Finding the strain along [001] under uniaxial stress at which PbTe (rock salt) reaches a target density

Calculations with PBEsol in VASP were used to determine the strain along [001] under uniaxial stress at which PbTe (rock salt) attains a density of 8.36 g/cm³, within 0.02 g/cm³. Only the settings -2.4, -1.2, 0, +1.2 and +2.4 % are accessible in the present set of runs.

A first calculation at 0 % results in 8.32 g/cm³.

At this stage the result was too low. It is known that stretching a crystal usually lowers its density, so -2.4 % was chosen next, giving 8.51 g/cm³.

Bracketed between -2.4 % and 0 %, the target was approached with a run at -1.2 %, which gives 8.41 g/cm³.

Neither -1.2 % nor 0 %, which are neighbouring settings, gives a result within the tolerance, although the target of 8.36 g/cm³ lies between their values. The closest result is that of 0 %, namely 8.32 g/cm³. A linear estimate between the two points gives about -0.5 %.